# ScInN2 (R-3m): finding the pressure that gives a chosen lattice thermal conductivity at 300 K

Which pressure brings the lattice thermal conductivity at 300 K of ScInN2 (R-3m) to 11.99 W/(m K), within 0.30 W/(m K)? Calculations with PBEsol, carried out in Quantum ESPRESSO 7.5, settle this. Only the settings 0, 2, 4 and 8 GPa can be computed.

At 8 GPa, the calculation yields 17.15 W/(m K). With the first run at the edge of the range and its value too high, one side of the range is closed. The next run is at 4 GPa. Its value is 14.46 W/(m K).

A linear estimate from the last two runs puts the target near 0.3 GPa. We run at 0 GPa, the closest available setting, and obtain 11.88 W/(m K). The result falls within the tolerance around the target. The search is complete after three runs.